### Finding a crystal with a given formation energy among crystals of space group Amm2

Which of 12 crystals of space group Amm2 has a formation energy of -2.1253 eV/atom, within 0.0900 eV/atom? To answer this, the formation energy was calculated for one candidate at a time with LDA in SIESTA. Earlier calculations provide the volume per atom of each candidate, as given in the table below.

| candidate | volume per atom (Å³) |
|---|---|
| KTiSn2O6 | 18.730 |
| Na3TaNb2O9 | 12.056 |
| Ge2SeS | 20.426 |
| CrW2CN2 | 9.320 |
| NaTaS3 | 21.207 |
| MgZn2CdO4 | 13.036 |
| In5Au3Sn3Sb | 25.036 |
| SrCaRu2O6 | 11.132 |
| TaNbSbAsO10 | 15.280 |
| In2W2GeP | 18.567 |
| In4As3P | 27.181 |
| In5Ag3Sn3Sb | 25.070 |

Since, for crystals of space group Amm2, a larger volume per atom has mostly been found together with a higher formation energy, this trend served as a guide for the choice. The search opens with In4As3P, whose formation energy comes out at -0.2195 eV/atom. Too high. A crystal with a smaller volume per atom is chosen, TaNbSbAsO10 (15.280 Å³), and gives -2.1193 eV/atom. The search thus ends with this crystal, which meets the target within the tolerance.